The task is to determine at which share of S replaced by I the lattice parameter a of SnPb3S4 (P4/mmm) comes to 4.411 Å within 0.009 Å. Each run is a PET-OMat-S calculation in UPET 0.3.1. The setting cannot be varied freely here, because results can be obtained at 0, 6.25, 12.5 and 25 % and at no other values.

A first calculation at 6.25 % yields 4.263 Å. Because the value is too low and one point fixes no direction, we take a second point at 25 %, where we find 4.407 Å. That is close enough to 4.411 Å to meet the tolerance, and the search is therefore finished.